Out of 8 crystals that contain chlorine, which one has a Young's modulus of 19.0 GPa (within 1.0 GPa)? To find out, we calculated the Young's modulus for the candidates one after the other, using PBEsol+D3 in SIESTA. From earlier calculations we already know the volume per atom for every candidate. These values are shown here:

```json
[
  {"candidate": "CsKAgSbCl6", "structure": "F-43m", "volume per atom (Å³)": 28.3},
  {"candidate": "Rb4ClF3", "structure": "Pm-3m", "volume per atom (Å³)": 26.0},
  {"candidate": "Ca2AsCl", "structure": "R-3m", "volume per atom (Å³)": 25.0},
  {"candidate": "Rb3BrCl2", "structure": "P-3m1", "volume per atom (Å³)": 36.8},
  {"candidate": "AgBiPCl", "structure": "R3m", "volume per atom (Å³)": 22.4},
  {"candidate": "NaClO3", "structure": "P2_1/m", "volume per atom (Å³)": 13.1},
  {"candidate": "MgCl2", "structure": "CdI2 type", "volume per atom (Å³)": 21.7},
  {"candidate": "Rb4HCl3", "structure": "P4/mmm", "volume per atom (Å³)": 33.7}
]
```

For crystals that contain chlorine, a larger volume per atom usually goes along with a lower Young's modulus, based on earlier results. This helped us choose the next candidate. For Ca2AsCl, our first candidate, we get a Young's modulus of 60.4 GPa. This is too high, so next we tried a crystal with a larger volume per atom: Rb4HCl3, whose volume per atom is 33.7 Å³. It gives 20.7 GPa. Following a straight line through the last two points, the target should be at a volume per atom of roughly 34.1 Å³. Rb3BrCl2 (36.8 Å³) is the closest remaining candidate, and it gives 18.8 GPa. This matches 19.0 GPa within the tolerance, so the search is over.